### Searching crystals of space group R3m for a target effective hole mass

For 11 crystals of space group R3m, r2SCAN calculations in GPAW 26.7.0 determine the effective hole mass one crystal at a time until one matches 0.385 mₑ within 0.030 mₑ.

From earlier calculations, the minimum direct gap of every candidate is known:

| candidate | minimum direct gap (eV) |
|---|---|
| Lu3AsSe3 | 1.255 |
| InBN2 | 1.167 |
| IrHS2 | 1.777 |
| KClO3 | 5.437 |
| NbCu3Te3Se | 1.647 |
| Cs3RbLi2In2I12 | 1.453 |
| MgCdTe2 | 1.835 |
| ZnAlSbSe | 0.609 |
| SiGe3 | 0.680 |
| TlGeI3 | 1.090 |
| NaBrO3 | 3.784 |

This trend holds for crystals of space group R3m in earlier results: as the minimum direct gap gets larger, the effective hole mass mostly gets larger. It guides which candidate comes next. First, we calculate Lu3AsSe3 and obtain 0.472 mₑ. To bring the value down, the next candidate is TlGeI3, with a smaller minimum direct gap of 1.090 eV. It gives 0.192 mₑ. Too low, so we choose InBN2, whose minimum direct gap is larger at 1.167 eV. Its result is 0.365 mₑ. This is the crystal the search looks for, so the search stops.